At which share of Si replaced by Ge does the density of Si3SnO8 (C2) reach 4.2 g/cm³, within 0.1 g/cm³? We answer this with PBEsol calculations in the unnamed plane-wave code. In this exercise, calculations are limited to 0, 33.3, 66.7 and 100 %.

The first run, at 66.7 %, gives 3.8 g/cm³. Too low so far. Since one run says nothing about the direction, we add a run at 33.3 %. It gives 3.4 g/cm³. The direction was wrong. A run on the other side, at 100 %, gives 4.2 g/cm³. The result is within the tolerance, and the search is finished after three runs.

To keep track, every run mentioned above is listed here in the order in which it was made.

```
share replaced (%)  density (g/cm³)
66.7                            3.8
33.3                            3.4
100                             4.2
```